Searching crystals that contain sodium for a wanted mean nearest-neighbour distance

The task is to find, among 13 crystals that contain sodium, one with a mean nearest-neighbour distance of 3.436 Å within 0.040 Å. Each candidate is calculated in turn with SCAN in GPAW 26.7.0. Already available for every candidate is its mean atomic mass:

| candidate | structure | mean atomic mass (u) |
|---|---|---|
| NaPb3 | Cu3Au type | 161.15 |
| KNa2P | Heusler | 29.01 |
| Na3TlF6 | Fm-3m | 38.73 |
| NaCl | rock salt | 29.22 |
| NaGaS2 | I-42d | 39.21 |
| Na3ScF6 | Fm-3m | 22.79 |
| NaSrAs | half-Heusler | 61.84 |
| Na3AuO | Pm-3m | 56.39 |
| NaTaN2 | R-3m | 57.99 |
| RbNaSe | half-Heusler | 62.48 |
| Na4AsBr | I4/mmm | 41.13 |
| NaSrP | half-Heusler | 47.19 |
| NaZnH3 | cubic perovskite | 18.28 |

To choose the next candidate, use the trend seen earlier for crystals that contain sodium: those with a higher mean atomic mass mostly have a larger mean nearest-neighbour distance.

For NaCl, the first candidate, the calculation gives 2.789 Å.

That is too low, so a crystal with a higher mean atomic mass comes next: RbNaSe, with a mean atomic mass of 62.48 u. It gives 3.262 Å.

Since the value is too low, the search moves to a higher mean atomic mass. The choice is NaPb3 (161.15 u), which gives 3.434 Å.

After three runs, NaPb3 gives 3.434 Å and so meets the target of 3.436 Å.